**Reaching a target mean nearest-neighbour distance in GeSn (zinc blende) by varying the pressure**

The aim is to find the pressure at which the mean nearest-neighbour distance of GeSn (zinc blende) reaches 2.64 Å, within 0.01 Å. Calculations with PET-OMat-S in UPET are used to answer this. Only the settings 0, 1.5, 3, 4.5 and 6 GPa were available for the runs.

A first calculation at 0 GPa returns 2.69 Å.

At this point the result is too high. It is known that pressure usually brings the atoms closer together. This points the search toward 3 GPa, where the value is 2.64 Å.

This meets the target of 2.64 Å within the tolerance, so the search stops after two runs.